The question is at which share of Mg replaced by Cd the band gap of MgZnO2 (P-4m2) reaches 1.155 eV, within 0.090 eV. Calculations with PBE in VASP 6.6.1 answer it. Only the settings 0, 33.3, 66.7 and 100 % are available for runs.

The search starts at 66.7 %. The value there is 0.550 eV. The target is higher. With one run only, the way to go is unclear. The next run is at 100 %. It gives 0.000 eV. By a linear estimate, the target lies near 30 %. The next run uses 33.3 %, which is nearest. It gives 1.128 eV. The result matches the target of 1.155 eV within the tolerance. The search stops after three runs.

The following table records each run described above, from first to last.

| share replaced (%) | band gap (eV) |
|---|---|
| 66.7 | 0.550 |
| 100 | 0.000 |
| 33.3 | 1.128 |